# Setting the volume per atom of Si7Ge (P-43m) by varying the biaxial strain in the (001) plane

We look for the biaxial strain in the (001) plane that brings the volume per atom of Si7Ge (P-43m) to 20.06 Å³, allowing a tolerance of 0.06 Å³. The calculations use PBEsol in VASP. Calculations are available only at -2.4, -1.2, 0, +1.2 and +2.4 %, so the answer has to be one of these settings.

The first run, at +2.4 %, gives 20.93 Å³. Because stretching a crystal usually gives it more volume and the current value is too high, the search moves to 0 %. The result there is 20.35 Å³. A linear estimate based on the last two results gives about -1.2 %. The closest setting available is -1.2 %, and there the result is 20.06 Å³. The result is therefore acceptable and no further runs are needed.